Which of 10 crystals that contain niobium has a formation energy of −0.56 eV/atom, within a tolerance of 0.03 eV/atom? To answer this, the formation energy is computed for each candidate in turn with PBEsol in VASP.

The volumes per atom of the candidates are known from previous calculations and are given below.

```json
[
  {"candidate": "LuNbMo4", "structure": "F-43m", "volume per atom (Å³)": 17.58},
  {"candidate": "Nb3MoCN2", "structure": "I4mm", "volume per atom (Å³)": 11.64},
  {"candidate": "NbMo2N3", "structure": "P-6", "volume per atom (Å³)": 10.82},
  {"candidate": "TaNb3C2N2", "structure": "Pm", "volume per atom (Å³)": 10.95},
  {"candidate": "TaNbMoP3", "structure": "R3", "volume per atom (Å³)": 15.05},
  {"candidate": "NbCu3S4", "structure": "I-42m", "volume per atom (Å³)": 18.18},
  {"candidate": "NbAgP2", "structure": "R-3m", "volume per atom (Å³)": 16.42},
  {"candidate": "NbAlRh2", "structure": "P4/mmm", "volume per atom (Å³)": 14.22},
  {"candidate": "NbAsO5", "structure": "P4/nmm", "volume per atom (Å³)": 12.99},
  {"candidate": "TiNbMo2", "structure": "C2/m", "volume per atom (Å³)": 15.84}
]
```

Among crystals that contain niobium, previous calculations indicate that a larger volume per atom generally accompanies a higher formation energy. The search is directed accordingly.

For Nb3MoCN2, the first candidate, the formation energy is found to be −0.80 eV/atom. Because this value is below the target, the next calculation concerns NbAsO5, whose volume per atom is larger, at 12.99 Å³. It returns −1.99 eV/atom. Against the expectation from the rule of thumb, NbAsO5 gives a value further from the target. The volume per atom is therefore not the sole factor, and the search proceeds. As the result is too low, NbCu3S4 is chosen next, its volume per atom of 18.18 Å³ being larger. It produces −0.54 eV/atom. The result matches the target of −0.56 eV/atom, so this crystal is the one sought, found after three runs.